## Search among crystals that contain chromium for a chosen maximum zone-centre phonon frequency without LO shift

Among 9 crystals that contain chromium, one is sought whose maximum zone-centre phonon frequency without LO shift lies within 10.0 cm⁻¹ of 262.1 cm⁻¹. Candidates are calculated one after the other, using PET-OMat-S in UPET 0.3.1.

Earlier calculations give the bulk modulus of each candidate. They are listed below.

| candidate | structure | bulk modulus (GPa) |
|---|---|---|
| Cr5Ni | Cmmm | 164 |
| Cr2W3N5 | P-6m2 | 232 |
| MnCr3GaSn | P4mm | 151 |
| Li2CrTe2 | P-4m2 | 22 |
| CrWMo2N4 | P3m1 | 295 |
| Zr4CrN5 | Immm | 232 |
| HfTa2CrN4 | P3m1 | 198 |
| CrGaFeCo | F-43m | 125 |
| LaScCrGa6 | F-43m | 80 |

Earlier data on crystals that contain chromium link the bulk modulus to the maximum zone-centre phonon frequency without LO shift. A higher bulk modulus there mostly means a higher maximum zone-centre phonon frequency without LO shift. This directs the search.

The search starts with CrWMo2N4. The result is 577.7 cm⁻¹. Above the target. The search turns to CrGaFeCo, whose bulk modulus is 125 GPa, a lower value. Its result is 260.8 cm⁻¹. This crystal is the match. The search took two runs.